Picking a candidate from crystals that contain phosphorus with a given effective electron mass

To find which of 14 crystals that contain phosphorus has an effective electron mass of 0.191 mₑ within 0.030 mₑ, I calculated the effective electron mass for one candidate at a time with PBE in VASP.

From earlier calculations we already know the band gap of each candidate:

```
candidate         structure  band gap (eV)
Mg2SiSnP4               I-4           1.64
AlGa2As2P             I-4m2           1.07
AlIn5P6                P31m           0.87
Al6SbAs2P3               Pm           0.71
ScAlP2                 P3m1           1.65
NbPO5                P4/nmm           3.26
Al2Ga3Sb2As2P            Cm           0.33
LiZnP          half-Heusler           1.34
K5PS4Cl2               Amm2           2.77
Al3Ga3As4P2          Pmn2_1           1.31
Al3As2PO12               C2           4.07
Ga5SbAsP3                P1           0.80
Al2Ga3In3P8              C2           1.35
GaIn5P6                P3m1           0.36
```

Looking at earlier results for crystals that contain phosphorus, the ones with a larger band gap mostly show a larger effective electron mass, so the band gap serves as a guide in the choice. I started with Al3Ga3As4P2, which gives 0.091 mₑ. Too low. A larger band gap should help, so Mg2SiSnP4 is next, with a band gap of 1.64 eV, and it gives 0.511 mₑ. A straight line through the last two results puts the target at a band gap of about 1.39 eV. Of the remaining candidates, Al2Ga3In3P8 comes nearest (1.35 eV), and it gives 0.116 mₑ. The search stops here with nothing found. Based on the runs so far and the rule used to pick candidates, the band gap of the crystal we are looking for has to be between 1.35 eV and 1.64 eV. Of the candidates not yet tried, none lands inside that window. For reference, the best we saw was 0.116 mₑ for Al2Ga3In3P8.